Finding the strain along [100] under uniaxial stress at which Sc5GaIn2N8 (Cm) reaches the wanted minimum direct gap

At which strain along [100] under uniaxial stress does the minimum direct gap of Sc5GaIn2N8 (Cm) come to 1.660 eV, within 0.004 eV? We answer this with LAK calculations in VASP. Relaxation of the structures was done earlier, with PBEsol. Runs are possible only at -0.75, 0, +0.75 and +1.5 %.

At 0 %, the first run gives 1.715 eV. The value is too high. With one run the direction is unknown, so we try +1.5 %, which gives 1.660 eV. This is within tolerance of the target, so the search ends.